### Selection of crystals of space group Pm-3n by shear modulus

The aim was to find which of 12 crystals of space group Pm-3n had a shear modulus of 130.2 GPa, within 4.0 GPa. The shear modulus was calculated for one candidate at a time with PBEsol in Quantum ESPRESSO 7.5. Before the search, the mean nearest-neighbour distance of each candidate was already known from earlier calculations:

```
candidate	mean nearest-neighbour distance (Å)
Al3Pt	2.541
Cr3Si	2.298
Ta3Sb	2.697
V3Sn	2.522
Ti3Hg	2.635
AlMo3	2.531
Nb3Ir	2.629
Nb3Os	2.629
Hf3Ge	2.766
Mo3Si	2.500
V3Ir	2.434
V3Rh	2.428
```

The choice of the next candidate was guided by earlier results for crystals of space group Pm-3n: in these, a larger mean nearest-neighbour distance was mostly found together with a lower shear modulus.

The first calculation, for Cr3Si, gave a shear modulus of 168.3 GPa.

This was too high, so a crystal with a larger mean nearest-neighbour distance came next: V3Ir, with a mean nearest-neighbour distance of 2.434 Å. It gave 131.0 GPa.

This crystal satisfied the target within the tolerance, and no further candidates were checked.